Which of 12 crystals of three elements has a mean nearest-neighbour distance of 2.378 Å, within 0.030 Å? The mean nearest-neighbour distance is calculated with PBEsol in GPAW 26.7.0, one candidate at a time.

For all candidates, the mean atomic mass is known in advance:

```
candidate                  mean atomic mass (u)
Al6Ni2Ru (P-3m1)                          42.26
ZnNi3C (Pm-3m)                            50.69
As4N3F3 (C2/m)                            39.87
SrZrO3 (cubic perovskite)                 45.37
Sn2SeS (Pmn2_1)                           87.11
AlIn2As3 (Imm2)                           80.23
KBrO4 (I4_1/a)                            30.50
CaTl2Si2 (P4mm)                          101.00
MgZnS2 (P-4m2)                            38.45
TiTaIr2 (P4/mmm)                         153.31
ZrHfIn2 (P2_1/m)                         124.84
NiPdGe2 (Pmc2_1)                          77.59
```

Earlier results for crystals of three elements show that those with a higher mean atomic mass mostly have a larger mean nearest-neighbour distance. This trend guides the choice of candidates. For the first candidate, ZrHfIn2, the mean nearest-neighbour distance comes out as 2.835 Å. Above the target, the search moves to a lower mean atomic mass and takes NiPdGe2 (77.59 u). This gives 2.392 Å. This crystal meets the target of 2.378 Å within the tolerance, and the search stops.